We seek the pressure for which the calculated mean nearest-neighbour distance of NbSnPb2O6 (P4/mmm) equals 2.151 Å within 0.002 Å. All runs use LDA in VASP. The setting can take only the values 0, 5, 10 and 15 GPa, and each run uses one of these.

The search starts at 0 GPa. The result there is 2.167 Å. Result so far: too high. Physical basis for the next step: pressure usually brings the atoms closer together. Next setting: 5 GPa, giving 2.152 Å. This is within the tolerance, so the search ends.